Finding the strain along [0001] under uniaxial stress that gives CaZn2P2 (P-3m1) the wanted minimum direct gap

So, for CaZn2P2 (P-3m1), we're looking for the strain along [0001] under uniaxial stress where the minimum direct gap comes out at 0.848 eV, within 0.030 eV. Each run is a PBEsol+D3(BJ) calculation in GPAW 26.7.0. The runs available to us cover -3, -2, -1 and 0 %, and nothing in between.

First we try 0 %, which gives 1.109 eV.

Look at where we started: an end of the range, and the value was already too high. Only one direction is left, so we go to -2 %, which gives 0.917 eV.

If the change were linear, the target would be at about -2.7 %. Nearest to that is -3 %, and the run there gives 0.789 eV.

Between -3 % and -2 % the result crosses 0.848 eV, but those are neighbouring settings and neither lands within the tolerance. We stop here. The best we have is -3 %, giving 0.789 eV, and a linear estimate puts the crossing at about -2.5 %.